Here is the question. Which of these 11 crystals of space group P4/mmm that contain chlorine has an entropy at 298 K of 35.29 J/(K·mol of atoms), within 0.50 J/(K·mol of atoms)? We calculate the entropy at 298 K one candidate at a time, with PBEsol in Quantum ESPRESSO. The mean atomic mass is available for all candidates. Here are the values:

```
candidate  mean atomic mass (u)
Na2BrCl                      40
Rb2BrCl                      72
K2HCl                        29
RbKCl2                       49
K2PtCl4                      59
BaSrCl4                      61
K2NiCl4                      40
NaAgCl2                      50
CsRbCl2                      72
Ag2BrCl                      83
K2BrCl                       48
```

Earlier results for crystals of space group P4/mmm that contain chlorine show a trend. Those with a higher mean atomic mass mostly have a higher entropy at 298 K. We use this to guide the choice. First up is K2BrCl, which gives 44.98 J/(K·mol of atoms). Above target. We go to K2HCl, with its lower mean atomic mass of 29 u, and get 35.45 J/(K·mol of atoms). This meets 35.29 J/(K·mol of atoms) within the tolerance. So the search has found its crystal.